Among 10 crystals that contain silicon, the aim is to find one whose effective electron mass equals 0.551 mₑ to within 0.010 mₑ. Candidates are calculated one after another with GLLB-SC in GPAW. Structural relaxation preceded these calculations and was performed with PBEsol. Earlier calculations provide the band gap for all candidates. These values are collected below.

```
candidate   structure  band gap (eV)
SiO2               C2          10.29
SiTe2           I-42d           1.56
Si5GeN8         F-43m           5.74
ZrSi4GeN8          Pm           4.54
SiO2           P6_222           9.70
ZnSiAs2         I-42d           1.95
Si2Ge3SnN8         Pm           3.74
HfSiGe4N8        C2/m           2.14
Si3N4          P6_3/m           7.15
Si3GeSn2         Imm2           0.42
```

For crystals that contain silicon, earlier results indicate that the band gap and the effective electron mass mostly rise together: a larger band gap tends to accompany a larger effective electron mass. The choice of candidates follows this. The search starts with SiTe2, whose effective electron mass comes out as 0.390 mₑ. This result is too low, so the next candidate has a larger band gap: Si5GeN8, with 5.74 eV. It gives 0.396 mₑ. Too low a value calls for a larger band gap, so SiO2 (P6_222) (9.70 eV) follows. It gives 0.558 mₑ. This crystal fulfils the condition, which concludes the search.